We want the biaxial strain in the (100) plane at which Zr2TiPb3O9 (Amm2) has a minimum direct gap of 3.187 eV, to within 0.008 eV. The runs below use r2SCAN+rVV10 in the unnamed plane-wave code. Keep in mind that the calculations are available at -4.5, -3, -1.5 and 0 % and at no other settings.

A first calculation at 0 % returns 3.214 eV.
Starting from an extreme setting, the first result was too high. Settings on that side are exhausted by definition, so we move inward to −1.5 %. The result there is 3.172 eV.
The target of 3.187 eV is bracketed by −1.5 % and 0 %, two neighbouring settings, and no available setting hits it within the tolerance. We report −1.5 % as the closest, at 3.172 eV. Drawing a straight line between the two results gives a crossing at about −1.0 %.